At what biaxial strain in the (100) plane does the minimum direct gap of Si3GeO8 (C2/m) reach 3.45 eV, to within 0.01 eV? We answer this with calculations using PBE in VASP. It should be borne in mind that the computations are limited to -0.5, 0, +0.5 and +1 %.

Starting at 0 %, the result is 3.55 eV.

Too high so far. To learn which way the value moves, we add a run at +0.5 %, which yields 3.45 eV. That result is close enough to the target of 3.45 eV, and the search ends after two runs.